At which pressure does the density of Cd3HgTe4 (P-43m) come to 7.1 g/cm³, within 0.1 g/cm³? This was determined from PBEsol calculations in CP2K. Within this study, runs can be made at 0, 2, 4 and 8 GPa and at no other setting.

We started at 4 GPa, which gives 6.7 g/cm³.

At this stage the result was too low. It is known that pressure raises the density, so 8 GPa was chosen next, giving 7.1 g/cm³.

Since this result is within the tolerance, no further runs were needed. In total, the search took two runs.